Determination of the biaxial strain in the (001) plane at which CrC (rock salt) attains a prescribed mean nearest-neighbour distance

It is asked at which biaxial strain in the (001) plane the mean nearest-neighbour distance of CrC (rock salt) reaches 1.957 Å, within 0.003 Å. The question is answered by calculations with PBEsol in VASP 6.6.1. The settings open to calculation are restricted to -3, -2, -1 and 0 %.

The starting point is -1 %, for which 1.996 Å is found.

Because the current result is too high and stretching a crystal usually moves its atoms apart, the search proceeds to -3 %. The value found there is 1.956 Å. Since this falls within the tolerance, the search is complete, two runs having been made.